Which biaxial strain in the (0001) plane gives LaCuO2 (R-3m) the required volume per atom

The task is to find the biaxial strain in the (0001) plane at which the volume per atom of LaCuO2 (R-3m) reaches 17.573 Å³, within 0.050 Å³. PBEsol calculations in the unnamed code provide the answer. The setup permits calculations at -2.4, -1.2, 0, +1.2 and +2.4 % and at no other settings.

We start at 0 % and obtain 17.681 Å³. The current result is too high, and stretching a crystal usually gives it more volume. The search therefore tries -2.4 % next and obtains 17.168 Å³. The results at -2.4 % and 0 % fall on either side of the target, so we run -1.2 % in between and obtain 17.423 Å³. The search ends without a match. Settings -1.2 % and 0 % are neighbours and bracket the target of 17.573 Å³, yet both results fall outside the tolerance. Setting 0 % comes closest with 17.681 Å³. Linear interpolation between the two places the target at about -0.5 %.